# Control of the band gap of InAlN2 (P3m1) by strain along [0001] under uniaxial stress

The question was at which strain along [0001] under uniaxial stress the band gap of InAlN2 (P3m1) comes to 1.797 eV, within 0.009 eV. We answered it with G0W0@PBE calculations in ABINIT 10.8.3. All structures were first relaxed with PBEsol, a method other than the one used here. The calculations are limited to 0, +0.5, +1 and +1.5 %.

A first calculation at +1 % yielded 1.680 eV. Since one run alone gives no direction and the value was too low, a second run followed at +0.5 %. It yielded 1.738 eV.

From the last two runs, a linear estimate puts the target at about -0.01 %. The run at the nearest setting, 0 %, yielded 1.793 eV. This lies within the tolerance of the target value. No further runs are needed.